Finding the pressure at which Zr2HfTiSi4 (Pmm2) reaches a target density

At which pressure does the density of Zr2HfTiSi4 (Pmm2) come to 6.75 g/cm³, within 0.03 g/cm³? This was determined from PBEsol calculations in VASP 6.6.1. Within this study, runs can be made at 0, 3, 6, 9 and 12 GPa and at no other setting.

The first run, at 12 GPa, gives 7.09 g/cm³. At this stage the result was too high. It is known that pressure raises the density, so 9 GPa was chosen next, giving 6.96 g/cm³. From a straight line through the two most recent points, the target lies at roughly 4.2 GPa. At 3 GPa, the closest setting available, we obtain 6.60 g/cm³. At 6 GPa, the setting closest to the linear estimate of 5.5 GPa, the result is 6.75 g/cm³. Since this result is within the tolerance, no further runs were needed. In total, the search took four runs.